Looking through crystals that contain bromine for a target maximum zone-centre phonon frequency without LO shift

You wanted to know which of the 10 crystals that contain bromine has a maximum zone-centre phonon frequency without LO shift of 145 cm⁻¹, within 20 cm⁻¹. Since the maximum zone-centre phonon frequency without LO shift has to be calculated for one candidate at a time, I ran them one after another with PET-OMat-S+D3(BJ) in UPET 0.3.1.

The following table gives the mean nearest-neighbour distance of all the candidates, as found in earlier calculations.

| candidate | structure | mean nearest-neighbour distance (Å) |
|---|---|---|
| NbBiBr8 | C2/m | 2.612 |
| TaAsBr8 | P2/m | 2.521 |
| Zn2BrCl3 | P3m1 | 2.502 |
| Cs2ZnSnBr6 | I4/m | 2.909 |
| Hg2BrN | R3m | 2.357 |
| Al2PBrCl2 | P2/m | 2.261 |
| Li6HS2Br | C2 | 2.114 |
| CsRbIn2BrCl5 | Imm2 | 2.833 |
| NaBr | rock salt | 2.947 |
| In2PBr | Pmn2_1 | 2.673 |

In earlier results for crystals that contain bromine, the ones with a larger mean nearest-neighbour distance mostly have a lower maximum zone-centre phonon frequency without LO shift, so I picked candidates with that in mind. The search began with Hg2BrN, at 434 cm⁻¹. Being too high, the result pointed to a crystal with a larger mean nearest-neighbour distance. That was NbBiBr8, at 2.612 Å, with a result of 276 cm⁻¹. On a straight line through the previous two points the target falls at a mean nearest-neighbour distance of about 2.823 Å. Taking the nearest candidate left, CsRbIn2BrCl5 (2.833 Å), gave 244 cm⁻¹. This was too high, which called for a larger mean nearest-neighbour distance. I chose Cs2ZnSnBr6 at 2.909 Å, and the result was 169 cm⁻¹. The last two results, joined by a straight line, point to a mean nearest-neighbour distance of about 2.933 Å. Among the remaining crystals NaBr is closest, with 2.947 Å, and it gave 147 cm⁻¹. That matches 145 cm⁻¹, so this crystal is the one the search was after.